We want the energy above the undeformed crystal of GaN (zinc blende) at 36 meV/atom, within 2 meV/atom. Calculations with r2SCAN in the unnamed code tell us which isotropic strain achieves this. The answer has to come from a fixed set of settings, because runs are possible only at +0.5, +1, +1.5, +2, +2.5 and +3 %.

A first calculation at +1 % gives 6 meV/atom.

The value so far is too low. Since the energy rises as the crystal is deformed further, we move to +2.5 %, which gives 36 meV/atom. We are now within the tolerance, so no further run is needed. The search takes two runs in total.